### Screening of films that contain hydrogen for a target ionisation energy

We searched 9 films that contain hydrogen for a crystal whose ionisation energy equals 3.97 eV to within 0.07 eV, calculating one candidate at a time with LDA in VASP 6.6.1. Prior to these calculations, the structures were relaxed with PBEsol.

For each candidate, the band gap was already available from earlier calculations and is listed here.

| candidate | crystal structure | film | band gap (eV) |
|---|---|---|---|
| SrCaH4(010) | Pmc2_1 | 20.8 Å | 2.644 |
| Sr2Ca2H7F(010) | – | 14 Å, F at the surface | 2.685 |
| CaH2(110) | fluorite | 11.4 Å | 0.378 |
| CuH(11-20) | wurtzite | 7.1 Å | 0.749 |
| Sr2Ca2H7Br(010) | – | 14 Å, Br at the surface | 2.858 |
| Rb4HCl3(110) | P4/mmm | 16.1 Å | 2.772 |
| Sr2Ca2H7Cl(010) | – | 14 Å, Cl at the surface | 2.836 |
| BaTlSiH(11-20) | P3m1 | 11.3 Å | 0.295 |
| SrCdSnH2(11-20) | P3m1 | 9.5 Å | 0.507 |

Among films that contain hydrogen, earlier results showed that the ionisation energy was mostly higher where the band gap was larger, and candidates were chosen accordingly.

1. The search began with Rb4HCl3(110), which gave 4.12 eV.
2. Since the value exceeded the target, the next candidate had a smaller band gap. This was SrCaH4(010) (2.644 eV), which gave 4.06 eV.
3. The result was too high, so a crystal with a smaller band gap was chosen next: CuH(11-20), with a band gap of 0.749 eV. It gave 4.80 eV.
4. The result for CuH(11-20) moved away from the target, against the rule of thumb, so the band gap did not determine the outcome by itself. The search continued. As the last result was too high, the search moved to a smaller band gap and took BaTlSiH(11-20) (0.295 eV), giving 3.92 eV.

This crystal was therefore the one sought, and the search ended.